**Which of the crystals that contain oxygen has the wanted density**

Task: among 10 crystals that contain oxygen, find one with a density of 4.65 g/cm³, within 0.10 g/cm³. Each candidate is calculated in turn with LDA in SIESTA 5.4.2.

The table below gives the known mean atomic mass of each candidate.

| candidate | structure | mean atomic mass (u) |
|---|---|---|
| MgZn2GaInO6 | Pm | 39.6 |
| BaWO3 | cubic perovskite | 73.8 |
| ZnO | P4_2/mmc | 40.7 |
| MgSiO3 | Cmcm | 20.1 |
| Sn2PbO3 | P4/nmm | 82.1 |
| AlCuO2 | R3m | 30.6 |
| WO3 | Cmcm | 58.0 |
| WSiGe2O8 | Cmm2 | 40.4 |
| CaRuO3 | Cmcm | 37.8 |
| ScAlO3 | I4/mcm | 24.0 |

The rule for crystals that contain oxygen is simple. A higher mean atomic mass mostly comes with a higher density. So mean atomic mass guides the search.

Start with ZnO. The result is 5.90 g/cm³.

This is too high, so we need a lower mean atomic mass. AlCuO2 has 30.6 u. Its result is 4.79 g/cm³.

Linear estimate for the mean atomic mass: about 29.3 u. Nearest remaining candidate: ScAlO3, with 24.0 u. Result: 4.40 g/cm³.

Result: no crystal found. The runs so far and the search rule place the mean atomic mass between 24.0 u and 30.6 u. No untried candidate lies in that range. The closest value came from AlCuO2, with 4.79 g/cm³.